On the share of Mg replaced by Ca needed for a given mean nearest-neighbour distance in MgSe (zinc blende)

Which share of Mg replaced by Ca gives MgSe (zinc blende) a mean nearest-neighbour distance of 2.8237 Å, within 0.0200 Å, is determined here by calculations with MACE-MPA-0 in MACE. Runs could be performed at 0, 16.7, 66.7, 83.3 and 100 % and at no other settings.

The search begins at 100 %, which gives 2.8735 Å. With the first run placed at the extreme end of the range and its result too high, the search could only move in one direction. 83.3 % was therefore tried next, giving 2.7529 Å. In the end, none of the available settings is suitable. The target of 2.8237 Å sits between the results of 83.3 % and 100 %, neither of which is close enough. The best available is 100 %, at 2.8735 Å, while linear interpolation points to about 93 %.